The aim is to identify, among 15 crystals that contain magnesium, a crystal with a band gap of 1.579 eV within 0.100 eV, calculating the band gap of one candidate after another with LDA in GPAW.

Earlier calculations give the mean nearest-neighbour distance of each candidate, as listed in the table below.

| candidate | mean nearest-neighbour distance (Å) |
|---|---|
| MgH2O2 (P-3m1) | 1.1972 |
| Mg2AlCuTe4 (I-42m) | 2.6053 |
| Mg2ZnO3 (P-3m1) | 2.0811 |
| Na2MgZnAs2 (P-4m2) | 2.7091 |
| MgCdSnS3 (P3m1) | 2.6645 |
| MgZnCd2S4 (P3m1) | 2.3900 |
| MgCuBi (half-Heusler) | 2.7083 |
| LiMg2Ga (Heusler) | 2.8267 |
| MgZnCd2Se4 (P3m1) | 2.5070 |
| SrMg (CsCl type) | 3.5200 |
| MgZnCd2Te4 (P3m1) | 2.6957 |
| MgNiAs (half-Heusler) | 2.4498 |
| LiMg2 (P-3m1) | 3.0264 |
| Na4MgZn3As4 (I-42m) | 2.6846 |
| NaMgSb (P4/nmm) | 2.9275 |

For crystals that contain magnesium, earlier calculations indicate that where the mean nearest-neighbour distance is larger, the band gap is mostly smaller. This trend steers the search.

The search opens with MgH2O2, for which the result is 4.665 eV.

To bring the result down, a crystal with a larger mean nearest-neighbour distance is needed, and MgZnCd2S4, with a mean nearest-neighbour distance of 2.3900 Å, gives 1.556 eV.

The result lies within the allowed deviation from the target, and this crystal ends the search.